The aim is to find the share of Sn replaced by Ge at which SiSn (zinc blende) has a Young's modulus of 62 GPa, to within 2 GPa. Runs are made with GFN1-xTB in tblite 0.8.0. Only the following settings can be run: 0, 50, 75 and 100 %.

A first calculation at 75 % gives 89 GPa. The value is above the target. With a single point the direction is not yet known, so we try 100 % next and get 100 GPa.

Drawing a straight line through the last two points puts the target near 14 %. We run at 0 %, the closest setting, and get 63 GPa. That is within tolerance: 0 % gives 63 GPa, after three runs in all.